I want to find, among 9 films that contain selenium, one with an ionisation energy of 4.71 eV within 0.07 eV. Each candidate is calculated separately with MS2 in VASP. Before these calculations, I relaxed the crystal structures with PBEsol.

The table below shows the band gap for every candidate, taken from earlier calculations.

| candidate | crystal structure | film | band gap (eV) |
|---|---|---|---|
| Bi2Se3(100) | Pnma | 11.7 Å | 1.135 |
| GePb4Te4Se(11-20) | R3m | 8.8 Å | 0.822 |
| GePbSeS(010) | Pmn2_1 | 11.5 Å | 0.773 |
| Si5Se2O8(001) | – | 9 Å, Se at the surface | 2.821 |
| BaTiSe3(11-20) | P3m1 | 6.8 Å | 1.492 |
| InCuSe2(110) | I-42d | 4.1 Å | 1.473 |
| Pb5SeS4(11-20) | R-3m | 8.4 Å | 1.390 |
| Ba2PbSe3(001) | – | 9 Å, Ba at the surface | 1.383 |
| SnPb5Se6(010) | C2/m | 12.9 Å | 0.644 |

Earlier results for films that contain selenium show that those with a larger band gap mostly have a higher ionisation energy. I use this to choose the next candidate. First I calculate SnPb5Se6(010): 4.35 eV. The value is too low, so the next candidate is GePb4Te4Se(11-20), with a larger band gap of 0.822 eV. It yields 4.77 eV. This crystal meets the requirement, and the search ends.